## Screening point defects in crystals that contain antimony for a desired defect formation energy

Which of 9 point defects in crystals that contain antimony has a defect formation energy of 0.84 eV, within 0.10 eV? The defect formation energy is calculated with MACE-MPA-0 in MACE 0.3.16, one candidate at a time. Earlier calculations give the maximum shift of a host atom of each candidate, listed below.

| candidate | crystal structure | defect | max. shift of a host atom (Å) |
|---|---|---|---|
| InBiSbAs | R3m | Bi-on-As antisite, cell of 28 atoms | 0.30 |
| Al2InSb3 | P3m1 | In-on-Al antisite (site 2 of 2), cell of 24 atoms | 0.15 |
| LiTi2SbS6 | R3 | Ti vacancy (site 1 of 2), cell of 29 atoms | 0.46 |
| Al3Sb2As | Imm2 | Sb vacancy, cell of 29 atoms | 0.73 |
| Al2Ga4InSb7 | Cm | Al-on-Sb antisite (site 5 of 7), cell of 28 atoms | 0.12 |
| GaIn3Sb3P | Pmm2 | Sb vacancy (site 1 of 3), cell of 31 atoms | 0.83 |
| AlGaSbAs | P3m1 | Al vacancy, −2% biaxial strain in the (0001) plane, cell of 35 atoms | 0.32 |
| Zr4GeSb7 | Pm | Sb vacancy (site 7 of 7), cell of 23 atoms | 0.27 |
| AlGaInSb3 | P3m1 | Al vacancy, cell of 23 atoms | 2.08 |

Among point defects in crystals that contain antimony, a larger maximum shift of a host atom has in earlier results mostly gone with a higher defect formation energy. The search makes use of this.

For the first candidate, the In-on-Al antisite in Al2InSb3, the defect formation energy is found to be 0.11 eV. The result falls short of the target, so the search turns to a larger maximum shift of a host atom. With the Al vacancy in AlGaSbAs, whose maximum shift of a host atom is 0.32 Å, the value is 1.74 eV. From a straight line through the last two points, a maximum shift of a host atom of about 0.23 Å is expected to meet the target. The Sb vacancy in Zr4GeSb7 comes closest at 0.27 Å and gives 1.04 eV. Status: no match. Wanted maximum shift of a host atom: between 0.15 Å and 0.27 Å, as inferred from the results so far and the search rule. Untried candidates in that range: none. Closest result: the Sb vacancy in Zr4GeSb7, 1.04 eV.